The question here is at which pressure the lattice parameter c of Y2GaAg (P4/mmm) reaches 7.3056 Å, within 0.0080 Å. We'll answer it with PBE calculations in CP2K. We can only run it at 0, 1.5, 3 and 6 GPa, so those are the settings to pick from.

We start at 0 GPa and get 7.4595 Å. The value so far is too high, and we know that pressure usually shortens the lattice parameters. That points us to 3 GPa, which gives 7.3747 Å. The linear estimate from the last two runs puts the target at about 5.4 GPa. At 6 GPa, the nearest option, we get 7.3060 Å. This result meets the target within the tolerance, and with three runs made, we're finished.